### Searching among crystals that contain indium for a given density

Which of 14 crystals that contain indium has a density of 4.1 g/cm³, to within 0.1 g/cm³? The density is calculated with PBE in VASP 6.6.1, one candidate at a time.

We start from the following table, which gives the known mean atomic mass of each candidate.

\begin{tabular}{lrr}
\hline
candidate & structure & mean atomic mass (u) \\
\hline
InCd3O & Pmmm & 93.6 \\
InAg3 & Cu3Au type & 109.6 \\
In3AgO4 & P-43m & 64.5 \\
AlIn2Sb2As & I4/mmm & 95.8 \\
InP & wurtzite & 72.9 \\
InAs2 & P6\_3/mmc & 88.2 \\
ScInS3 & R32 & 51.2 \\
Ga5InP6 & Pmmm & 54.1 \\
InSe & P6/mmm & 96.9 \\
InH2F3 & P3m1 & 29.0 \\
InTlTe & P-6m2 & 148.9 \\
In3SbAs2 & P3m1 & 102.7 \\
In2GeO3 & P-4m2 & 58.4 \\
Al2InSb3 & P3m1 & 89.0 \\
\hline
\end{tabular}

For crystals that contain indium, earlier results indicate that the density is mostly higher where the mean atomic mass is higher. We let this steer the search.

1. We begin with InCd3O, and its density is found to be 7.0 g/cm³.
2. To bring the value down, we move to InH2F3, whose mean atomic mass of 29.0 u is lower. Its result is 4.1 g/cm³.

This is the crystal that meets the target of 4.1 g/cm³, and we stop after two runs.